The task: find the biaxial strain in the (001) plane at which SiO2 (rutile) has a band gap of 4.91 eV, to within 0.02 eV. Each run is a PBEsol calculation in Quantum ESPRESSO 7.5. All structures had first been relaxed with a separate method, PBE. Keep in mind that runs can be done at -1.5, -0.75, 0, +0.75 and +1.5 % and nowhere in between.

We start at 0 % and get 5.02 eV. The value is too high. With only one run we cannot yet tell which direction lowers it, so a second run follows at +1.5 %: 4.81 eV. A straight line through the last two runs reaches the target at about +0.79 %. The nearest available setting is +0.75 %, which gives 4.91 eV. This meets the target within the tolerance, and the search ends.